Tuning the formation energy of Al3In3As2P4 (Cm) by changing the share of P replaced by Sb

In this example we wanted to know at which share of P replaced by Sb the formation energy of Al3In3As2P4 (Cm) reached -0.34 eV/atom, within 0.01 eV/atom. We answered this with PBE calculations in CP2K. We restricted ourselves to 0, 25, 50, 75 and 100 %, because no calculations could be carried out at any other setting.

At 0 %, the first calculation gave -0.40 eV/atom. We had started at one end of the range, and the result there was already too low. Because no setting lay further out on that side, the search could only continue in the other direction. The next run used 25 % and returned -0.34 eV/atom. The value lay within the tolerance, and the search was complete after two runs.